**Search for the biaxial strain in the (0001) plane that gives GaInS2 (P-3m1) a target mean nearest-neighbour distance**

At which biaxial strain in the (0001) plane does GaInS2 (P-3m1) have a mean nearest-neighbour distance of 2.427 Å? A deviation of up to 0.001 Å is accepted. The search uses PBE+D3(BJ) calculations run in VASP. Calculations can be performed at -1.5, -0.75, 0, +0.75 and +1.5 % and at no other setting.

At 0 %, the first run gives 2.442 Å.

Status: the value is too high. Known relation: stretching a crystal usually moves its atoms apart. Next setting: −1.5 %. Result: 2.427 Å. The condition is fulfilled. No further runs are needed.